The band gap of crystals that contain sodium and a search for a target value

I have 13 crystals that contain sodium to choose from and want one with a band gap of 6.53 eV, within 0.30 eV. The band gap is calculated with r2SCAN in GPAW, candidate by candidate.

The table shows the formation energy of the candidates, taken from earlier calculations.

```
candidate                  formation energy (eV/atom)
Na2ZnSiO4 (Pc)                                -2.3075
Na2PdC2 (P-3m1)                               -0.0748
NaSr2SiCl (P4mm)                              -0.8679
Na4SrSeC (P-6m2)                              -0.0235
NaMgSb (P4/nmm)                               -0.6593
NaAgO (half-Heusler)                          -0.5994
BaNaF3 (cubic perovskite)                     -3.5584
NaLaW2O8 (I-4)                                -2.7602
NaNbO3 (R3c)                                  -2.7677
BaNa3LuSe4 (P-43m)                            -1.4248
NaPt3B (P6/mmm)                               -0.4925
Na3YBr6 (Fm-3m)                               -1.9080
Na2AlGaF8 (Amm2)                              -3.2511
```

Earlier results for crystals that contain sodium show that those with a higher formation energy mostly have a smaller band gap. I use this to guide my choice.

1. I start with BaNa3LuSe4, whose band gap comes out as 2.86 eV.
2. That is too low, so I turn to a crystal with a lower formation energy: Na2AlGaF8, whose formation energy is -3.2511 eV/atom. It gives 6.61 eV.

I have found a match: Na2AlGaF8 gives 6.61 eV, which meets the target. This took two runs.